Here is the search for a phonon-limited resistivity at 300 K of 44.76 μΩ cm, within 3.00 μΩ cm, among 16 crystals of space group P-3m1. The phonon-limited resistivity at 300 K was calculated for one candidate at a time, with r2SCAN in the unnamed plane-wave code.

The table below gives the Fermi velocity for each candidate, taken from earlier calculations.

```
candidate,mean Fermi velocity (×10⁵ m/s)
Nb2Mo,5.6
TiNbC2,5.2
AgAu3,13.4
TiAg,2.3
InAg3,11.3
W2Mo,8.4
Al3Ag,11.0
TiAl,4.0
TiMoC2,3.5
TaMo2,7.4
TaVC2,3.6
VWC2,3.4
NiAuSn2,7.8
AlAg,8.7
Zr2CN,5.4
VMoC2,3.0
```

Earlier results for crystals of space group P-3m1 show that those with a higher Fermi velocity mostly have a lower phonon-limited resistivity at 300 K, and I used that to guide the choice.

I started with TaVC2, which came out at 30.86 μΩ cm.

Too low, so I moved to a crystal with a lower Fermi velocity, namely TiAg (2.3 ×10⁵ m/s), which gave 110.84 μΩ cm.

A linear estimate based on the last two runs points to a Fermi velocity of about 3.4 ×10⁵ m/s, so I took VWC2, whose Fermi velocity of 3.4 ×10⁵ m/s is the nearest remaining. It gave 31.11 μΩ cm.

Drawing a straight line through the two latest results gives about 3.2 ×10⁵ m/s for the Fermi velocity. VMoC2, at 3.0 ×10⁵ m/s, is the nearest of the remaining crystals, and its result was 45.65 μΩ cm.

This crystal fits the target, so no further candidates needed checking.